**Change in volume per atom of K2Te (antifluorite) as a function of pressure**

Task: find the pressure at which K2Te (antifluorite) has a change in volume per atom of -14.55 %, give or take 0.60 %. Each run uses r2SCAN+D3(BJ) in GPAW. The available settings are 1, 2, 3 and 4 GPa. No others can be run.

Run one, at 4 GPa, returns -16.10 %. Starting at an extreme setting gave a value that was too low. Only one direction is now open. The next run uses 3 GPa and returns -13.23 %. No setting meets the target. The settings 3 GPa and 4 GPa are neighbours, and -14.55 % falls between their results. Both miss the tolerance. The nearer is 3 GPa, with -13.23 %. Linear interpolation puts the target at roughly 3.5 GPa.